The question was which of 16 crystals of space group I-42m had a volume per atom of 23.9 Å³, within 0.9 Å³. The volume per atom was calculated with PBE in CP2K, one candidate at a time. For every candidate, the mean atomic mass had been known beforehand. The values are given below.

```
candidate,mean atomic mass (u)
Rb3NbSe4,83.1
BaSrTa2N2O4,67.9
Li2Cu2WS4,50.3
ZrHf3O8,62.9
Cu2ZnSnS4,54.9
ZrTi3O8,30.2
Zr3HfO8,48.3
ScZn2CuS4,45.9
Hf3TiS8,70.0
Rb3NbO8,39.8
TiCu2HgS4,63.0
GaInCu2Se4,78.4
Na3NbO8,24.2
LaLuAl2O6,46.4
CdCu2PbTe4,119.6
Li3SbTe4,81.6
```

The selection was guided by earlier results for crystals of space group I-42m, in which the volume per atom was mostly larger where the mean atomic mass was higher.

The first candidate was ZrTi3O8, whose volume per atom came out at 10.6 Å³. As the value was below the target, ZrHf3O8 was calculated next, having a higher mean atomic mass, 62.9 u. It gave 11.3 Å³. This was too low, so a crystal with a higher mean atomic mass was taken next: Rb3NbSe4, whose mean atomic mass was 83.1 u. It gave 47.5 Å³. A straight line through the last two results put the target at a mean atomic mass of about 69.9 u. Of the candidates left, Hf3TiS8 came nearest, at 70.0 u, and it gave 20.3 Å³. Since the result was too low, the search moved to GaInCu2Se4, a crystal with a higher mean atomic mass of 78.4 u. Its value was 24.2 Å³. It was thus the crystal that had been looked for, with a result matching the target of 23.9 Å³.